Selection by volume per atom within a set of crystals of space group P3m1

To determine which of 11 crystals of space group P3m1 has a volume per atom of 20.034 Å³ (tolerance 0.700 Å³), successive PBEsol calculations were performed in Quantum ESPRESSO, one candidate at a time.

Below, the candidates are listed together with their previously known mean atomic mass.

```
candidate   mean atomic mass (u)
MgZnCdSe3                   73.2
RbLiS2                      39.1
Ga3InN4                     47.5
GaCuSeS                     61.1
BaBeTe2                    100.4
Zn7CdTe2S6                  63.6
ZnCd7Se8                    92.8
Al7GaN8                     23.2
InCuAg2                     98.5
ZrHfMoN3                    67.9
TiNbAlC                     44.9
```

The selection relied on a trend seen in earlier results for crystals of space group P3m1, in which a higher mean atomic mass usually accompanies a larger volume per atom.

We began with TiNbAlC, for which the volume per atom was calculated to be 13.929 Å³. With the result below the target, the search moved to Zn7CdTe2S6, whose mean atomic mass is higher at 63.6 u, and obtained 21.931 Å³. A linear estimate based on the two latest results puts the target near a mean atomic mass of 59.2 u. The nearest remaining candidate is GaCuSeS, with 61.1 u, which yielded 20.163 Å³. This crystal thus satisfies the target of 20.034 Å³ and concludes the search.